Searching over the isotropic strain for a wanted shortest interatomic distance in Mo (bcc)

The target for Mo (bcc) is a shortest interatomic distance of 2.73 Å, within 0.01 Å. The setting to find is the isotropic strain, and LDA calculations in the unnamed plane-wave code are used for it. Only a fixed set of settings can be run here: -3, -2.5, -2, -1.5, -1, 0, +0.5, +1.5, +2, +2.5 and +3 %.

The search begins at −2 %, with a result of 2.64 Å.

We are too low at the moment. Since stretching the lattice lengthens the bonds, −1.5 % is the sensible next step. It comes out at 2.65 Å.

A linear estimate from the last two points puts the target near +2.50 %. We run the closest available setting, +2.5 %, and get 2.76 Å.

Going by a straight line through the last two results, the target should be near +1.41 %. At +1.5 %, the nearest setting, we get 2.73 Å.

Good enough. The search is finished.